Which of these 11 crystals of three elements has a Debye temperature of 468.7 K, within 10.0 K? To answer that, the candidates were calculated one at a time with MACE-MPA-0 in MACE 0.3.16. Here is the volume per atom of each candidate, taken from earlier calculations:

```
candidate	structure	volume per atom (Å³)
CaZn10Cd	P6/mmm	17.40
Ga3SbAs2	P3m1	25.71
MgBi2O6	P-42_1m	13.82
GaIn4N5	R-3m	12.30
FeCuRe2	Pmm2	13.36
ZrVC2	R3m	13.85
MgCd3O4	Pm-3m	12.85
NiIrSi4	P4/mmm	14.52
GeSe4C	Cc	28.64
MnFe5Co4	P4/mmm	11.60
Zr2HfS6	P-3m1	18.43
```

Earlier results for crystals of three elements show that those with a larger volume per atom mostly have a lower Debye temperature. That gives a sensible way to choose which candidate to try.

For the first run I took FeCuRe2, and the result is 315.2 K. The value is too low. Going to a smaller volume per atom leads to GaIn4N5 at 12.30 Å³, which gives 473.6 K. This is close enough to the target of 468.7 K, so the search ends here, after two runs.